Which share of Ga replaced by Al gives the target volume per atom for GaN (wurtzite)

Using GPAW 26.7.0 with r2SCAN, I looked for the share of Ga replaced by Al at which the volume per atom of GaN (wurtzite) came to 11.508 Å³, allowing a deviation of 0.060 Å³. The set of settings open to calculation was 0, 16.7, 50, 83.3 and 100 %, and nothing else.

The starting point was 0 %, and the run there gave 11.692 Å³. The result from the first run, made at an end setting, was too high. Because no setting existed past that end, the search could only continue in one direction, and 16.7 % gave 11.480 Å³. That was within the tolerance of the target, so the search stopped there. Interpolating between the runs, exactly 11.508 Å³ would have been reached at about 14.5 %.